## Choosing the share of P replaced by As that gives MoP (WC type) a wanted volume per atom

Here the task is to find which share of P replaced by As gives MoP (WC type) a volume per atom of 16.04 Å³, within 0.09 Å³, and PET-OMat-S calculations in UPET do the work. What we have to work with is a fixed set of settings, namely 0, 33.3, 66.7, 83.3 and 100 %.

First we try 100 %. That gives 16.28 Å³. The first run lay at the limit of the available settings, and its value is too high. Of the settings left, 83.3 % is taken next. The result is 15.99 Å³. That result is within the tolerance, and the search ends.